To find out at which biaxial strain in the (010) plane the density of Pd3Bi2Se2 (C2/m) equals 9.743 g/cm³ within 0.020 g/cm³, a series of PBEsol runs was made in VASP. Keep in mind that results exist only at 0, +1, +2 and +3 %.

The first run, at 0 %, gives 9.952 g/cm³.

The value so far is too high. Since stretching a crystal usually lowers its density, the next setting to try is +1 %, which gives 9.855 g/cm³.

From the last two runs, a linear estimate gives roughly +2.2 %. The next run is at +2 %, the nearest available, and gives 9.749 g/cm³.

This is close enough to the target of 9.743 g/cm³, and the search ends after three runs.